The aim here is to find the shear strain between [110] and [001] at which GaP (zinc blende) has a minimum direct gap of 1.53 eV, within 0.01 eV. The minimum direct gap was calculated with LDA in FLEUR MaX-R8.1. All structures were taken from an earlier relaxation with PBEsol. Only the settings 0, +1.5, +3 and +4.5 % are accessible in these calculations.

At 0 %, the first calculation yields 1.68 eV. Because the first run was made at an extreme setting and its value came out too high, the search can move in one direction only. With +3 %, the result is 1.53 eV. This value is close enough to the target of 1.53 eV, and no further runs are needed.